# Crystals that contain selenium: selection by effective hole mass

For 12 crystals that contain selenium, the question is which one reaches an effective hole mass of 0.717 mₑ within 0.050 mₑ. One candidate after another is calculated with mBJ, using VASP. Before these calculations, all structures had been relaxed using r2SCAN+D3(BJ). Known from earlier calculations, the band gap of the candidates is as follows.

| candidate | band gap (eV) |
|---|---|
| In8Te2Se3S3 (Cm) | 1.3 |
| Se2C (Pnma) | 2.4 |
| WMoSe3S (Pm) | 1.1 |
| HgSe (Pnma) | 1.6 |
| In2Se2S (P-3m1) | 1.0 |
| Th2Se3S3 (Pm) | 2.2 |
| Ga8Te2Se3S3 (Cm) | 1.8 |
| InSbSe3 (R3m) | 0.9 |
| Th2SeS5 (Pm) | 2.2 |
| Al4Se3S (P3m1) | 2.0 |
| Al8Te2Se3S3 (Cm) | 1.9 |
| ThSe2S (Pm) | 1.7 |

Previous results show a trend within crystals that contain selenium: a larger band gap mostly goes with a larger effective hole mass. The search uses this to choose. Calculation begins with In8Te2Se3S3, which gives 0.390 mₑ. Because the last result is too low, HgSe is chosen next for its larger band gap, 1.6 eV. It yields 0.731 mₑ. The result matches the target of 0.717 mₑ within the tolerance, so this is the crystal that was looked for.